## Screening crystals of space group I-4 for a target minimum direct gap

Among 12 crystals of space group I-4, which one has a minimum direct gap equal to 1.821 eV, to within 0.100 eV? We answer this by calculating the minimum direct gap of candidates in turn, using LDA in GPAW 26.7.0. Before these calculations were made, each structure was relaxed using PBE. The table lists the candidates together with their mean atomic masses, which are already known.

\begin{tabular}{lr}
\hline
candidate & mean atomic mass (u) \\
\hline
InPS4 & 45.7 \\
SiGe5N8 & 35.9 \\
SiCO4 & 17.3 \\
GaAuGeSe4 & 93.6 \\
Ga2HgTe4 & 121.5 \\
K2CdSiSe4 & 66.8 \\
SnSiO4 & 35.1 \\
LiZrHfBiO6 & 58.2 \\
Ga2CdTe4 & 108.9 \\
Hf5GeN8 & 76.9 \\
InAgW2O8 & 59.9 \\
AlGaCu2Se4 & 67.5 \\
\hline
\end{tabular}

Earlier results for crystals of space group I-4 show that those with a higher mean atomic mass mostly have a smaller minimum direct gap. We use this to guide the choice.

We begin with SiGe5N8, and its minimum direct gap is found to be 1.982 eV. Since the value is too high, we choose InPS4, with a higher mean atomic mass of 45.7 u, and obtain 2.255 eV. The result for InPS4 moved away from the target, against the rule of thumb, so the mean atomic mass is not all that counts. The search goes on. To bring the value down, we move to LiZrHfBiO6, whose mean atomic mass of 58.2 u is higher. Its result is 2.202 eV. To bring the value down, we move to K2CdSiSe4, whose mean atomic mass of 66.8 u is higher. Its result is 1.764 eV. This is the crystal that meets the target of 1.821 eV, and we stop after four runs.